Calculations with MACE-MPA-0 in MACE 0.3.16, carried out for one candidate at a time, are used to find which of 12 indium-doped crystals has a change in volume per atom of -1.0 % within 0.1 %.

Earlier calculations give the distance to the site's neighbours of each candidate, as listed in the following table.

| candidate | crystal structure | defect | mean distance to neighbours (Å) |
|---|---|---|---|
| YAgAu4 | F-43m | In-doped, cell of 24 atoms | 2.76 |
| Pb5Te3Se2 | R-3m | In-doped, cell of 30 atoms | 2.99 |
| HfTi2WO8 | Cmm2 | In-doped, cell of 24 atoms | 2.16 |
| SrAl2GaSi | P-3m1 | In-doped, cell of 40 atoms | 2.75 |
| KMgScN2 | P-4m2 | In-doped, cell of 40 atoms | 2.22 |
| CdSnAs2 | R-3m | In-doped, cell of 28 atoms | 2.87 |
| Sr2SnO4 | Cmce | In-doped, cell of 28 atoms | 2.17 |
| Cd5Te3Se2 | R3m | In-doped, cell of 30 atoms | 2.86 |
| Si5Sn | P2/m | In-doped, cell of 24 atoms | 2.61 |
| FeCo | CsCl type | In-doped, cell of 32 atoms | 2.61 |
| CdZnS2 | P-4m2 | In-doped, −1.5% biaxial strain in the (001) plane, cell of 32 atoms | 2.51 |
| Zn2CdS3 | I-4m2 | In-doped, cell of 30 atoms | 2.51 |

Among indium-doped crystals, a larger distance to the site's neighbours has in earlier results mostly gone together with a smaller change in volume per atom, and the selection follows this relation.

The initial calculation, for In-doped FeCo, yields 2.4 %. As the result exceeds the target, the next candidate has a larger distance to the site's neighbours. This is In-doped Pb5Te3Se2, at 2.99 Å, which gives -1.0 %. This crystal is therefore the one sought, and the search ends.